The aim is to find the share of Na replaced by Hg at which Na3SI (Pm-3m) has a density of 5.4 g/cm³ (tolerance 0.4 g/cm³). Calculations were run with PBE in VASP 6.6.1. The available settings are limited to 0, 33.3, 66.7 and 100 %.

A first calculation at 33.3 % returns 4.3 g/cm³. This is too low, and a single run does not show which direction to take, so a second run is made at 0 %. It gives 2.5 g/cm³. A straight line through the last two runs reaches the target at about 54 %. The nearest available setting is 66.7 %, which gives 6.1 g/cm³. Neither 33.3 % nor 66.7 % gives a result within the tolerance, although 5.4 g/cm³ lies between them. Of the two, 66.7 % is nearer, with 6.1 g/cm³. A linear estimate between the two results puts the target at about 54 %.